## Worked example: the pressure at which NiPt3Si3Ge (Pm) reaches a given volume per atom

At what pressure does the volume per atom of NiPt3Si3Ge (Pm) reach 14.7 Å³, to within 0.1 Å³? We answer this with calculations using PBE in CP2K. Only the settings 0, 4, 8 and 16 GPa can be computed. Intermediate values are not available.

Starting at 8 GPa, the result is 14.4 Å³. Our value is too low at this stage. Since pressure lowers the volume per atom, the next setting to try is 0 GPa, and it gives 15.0 Å³.

A linear estimate from the last two runs puts the target at roughly 4.0 GPa. The nearest setting we can use is 4 GPa, and there the result is 14.7 Å³. That result is close enough to the target of 14.7 Å³, and the search ends after three runs.